We look for the pressure at which GaP (zinc blende) has a density of 4.108 g/cm³, within 0.020 g/cm³. The runs use MS2 in GPAW. The calculations are restricted to the settings 0, 2, 4 and 8 GPa.

Starting at 0 GPa gives 4.037 g/cm³. The value so far is too low. Since pressure raises the density, the next run uses 2 GPa. It gives 4.122 g/cm³. This meets the target 4.108 g/cm³ within the tolerance. The search ends, having taken two runs.